A target band gap among crystals of space group Cm that contain sulfur

The question now is which of 8 crystals of space group Cm that contain sulfur has a band gap of 0.17 eV, to within 0.04 eV. I calculate the band gap with PBE+D3(BJ) in Quantum ESPRESSO, one candidate at a time.

I start from the volume per atom of the candidates, which is known from earlier calculations:

| candidate | volume per atom (Å³) |
|---|---|
| Bi3Sb3Te6Se2S | 30.251 |
| Bi2Sb2Te2Se3S | 28.349 |
| GaAuSeS | 21.340 |
| ZnSnS2 | 20.989 |
| GaInSeS | 23.073 |
| GaIn3S4 | 25.025 |
| Bi3Sb3Te6SeS2 | 29.877 |
| In6TeSe4S | 26.293 |

Earlier results for crystals of space group Cm that contain sulfur show that those with a larger volume per atom mostly have a smaller band gap. I use this to guide my choice. Starting with GaInSeS, I get 1.05 eV. Too high, then. I move to Bi3Sb3Te6Se2S, whose volume per atom is larger at 30.251 Å³, and get 0.15 eV. This is close enough to the target of 0.17 eV, so I stop here with this crystal after two runs.